The Debye temperature of CdSe (wurtzite) depends on the share of Se replaced by Te. We look for the setting that gives 166 K, within 1 K. Each run uses PBEsol in VASP 6.6.1. Only a fixed set of settings is available: 0, 25, 50, 75 and 100 %.

The search starts at 100 %, with a result of 158 K. With the first run placed at the extreme end of the range and its result too low, the search could only move in one direction. 75 % was therefore tried next, giving 161 K.

The last two runs give a linear estimate of about 33 %. We choose 25 %, the closest setting, and find 171 K. We draw a straight line through the last two results. It hits the target near 50 %. We run at 50 %, the closest setting, and get 166 K. This lies within the tolerance of the target, so the search ends.